Question for this entry: at which pressure does the elastic constant C11 of AgBr (rock salt) come to 117.9 GPa (within 4.0 GPa)? I answer it with PBEsol runs in VASP 6.6.1. My runs have to be done at one of 0, 2, 4, 6 and 8 GPa.

The first run, at 0 GPa, gives 78.3 GPa. My starting point was already at the end of the range, and the result there was too low. That leaves only one direction to go, so the next run was 2 GPa, which gave 97.8 GPa. By a straight line through the last two results, the target lies at about 4.1 GPa. I ran the nearest setting, 4 GPa, and got 117.6 GPa. That matches 117.9 GPa within tolerance. Done.